We look for the share of Zn replaced by Cd at which MgZn2TeSe2 (Cmc2_1) has a density of 4.93 g/cm³, within 0.02 g/cm³. All runs use LDA in SIESTA 5.4.2. Calculations can be run at 0, 25, 50, 75 and 100 % and at no other settings.

The first run, at 100 %, gives 5.23 g/cm³.

Since the first run, at an extreme setting, came out too high, settings on only one side are left. Next: 75 %, giving 5.17 g/cm³.

Still short of the target after a step in the right direction. The next run, at 50 %, gives 5.10 g/cm³.

The step helped but fell short, so we go further, to 25 %, which gives 5.02 g/cm³.

The last step went the right way but not far enough, so the next run is at 0 %, further on. It gives 4.93 g/cm³.

This is close enough to the target, and the search ends after five runs.

Each run from this report appears below in the sequence in which it was made.

| share replaced (%) | density (g/cm³) |
|---|---|
| 100 | 5.23 |
| 75 | 5.17 |
| 50 | 5.10 |
| 25 | 5.02 |
| 0 | 4.93 |